**Finding the biaxial strain in the (001) plane for a set minimum direct gap in CsRbSiI5Br (Imm2)**

At which biaxial strain in the (001) plane does the minimum direct gap of CsRbSiI5Br (Imm2) come to 1.26 eV, within 0.01 eV? Calculations with GLLB-SC in GPAW 26.7.0 answer this. The calculations use crystal structures relaxed beforehand with another method, r2SCAN. Runs are possible at 0, +0.8, +1.6 and +2.4 % only.

At 0 %, the first calculation gives 1.16 eV. The first result, from a setting at the end of the range, lies below the target. The remaining settings all lie on one side, and the search picks +0.8 % from them. This run returns 1.26 eV. With this result inside the tolerance, the search concludes after two runs.